### Crystals of space group Amm2 that contain sulfur: identification of a crystal with a specified minimum direct gap

Among 9 crystals of space group Amm2 that contain sulfur, a crystal with a minimum direct gap of 1.55 eV, within 0.06 eV, was sought. The minimum direct gap was calculated for one candidate at a time with PBE in GPAW.

The table below lists the volume per atom of each candidate as known from earlier calculations.

| candidate | volume per atom (Å³) |
|---|---|
| La4Se3S2O2 | 25.897 |
| MgZn3S4 | 20.870 |
| MgCd3S4 | 25.147 |
| Cd2SeSO8 | 14.460 |
| Ga4Tl4TeSe6S | 27.881 |
| KNa2S3 | 25.777 |
| Ga4Au4TeSe6S | 38.135 |
| Ag4SeS | 23.691 |
| Zn3CdS4 | 21.544 |

Earlier results for crystals of space group Amm2 that contain sulfur show that those with a larger volume per atom mostly have a smaller minimum direct gap. This trend guided the choice of candidates.

Starting with Cd2SeSO8, the minimum direct gap comes out as 2.33 eV.

The value lies above the target. Zn3CdS4, whose volume per atom is larger at 21.544 Å³, was calculated next and gives 1.56 eV.

With this result within the tolerance, the search is complete. It required two runs.